# Target ionisation energy for Si3Ge (R3m): a search over thickness of a hydrogen-capped film with (11-20) faces

I search for the thickness of a hydrogen-capped film with (11-20) faces that brings the ionisation energy of Si3Ge (R3m) to 4.85 eV ± 0.02 eV, calculating with PW91 in VASP. The crystal structures were relaxed beforehand with PBEsol. I can run calculations only at the following settings: 3.9, 5.8, 7.8 and 9.7 Å.

Starting at 3.9 Å, I get 5.11 eV.

My first run used the setting at one end of the range, and its result came out too high. That leaves only settings on one side, so I ran 5.8 Å next, which gives 4.85 eV.

It matches the target of 4.85 eV within the tolerance. Search complete.